At which share of Sn replaced by Zr would the density of TiSn3S8 (R-3m) come to 3.804 g/cm³, within 0.020 g/cm³? We answered this with PBEsol runs in VASP. Only the settings 0, 33.3, 66.7 and 100 % were accessible to the calculations.

Starting at 100 %, we obtained 3.689 g/cm³.

With the first run at one end of the range and its value too low, the remaining settings all lay on one side. We ran 33.3 % next and obtained 3.956 g/cm³.

A straight line through the last two runs reached the target at about 71 %. The nearest available setting was 66.7 %, which gave 3.812 g/cm³.

It was within the tolerance, so the search stopped there.

The runs are listed below in the order in which they were done.

| share replaced (%) | density (g/cm³) |
|---|---|
| 100 | 3.689 |
| 33.3 | 3.956 |
| 66.7 | 3.812 |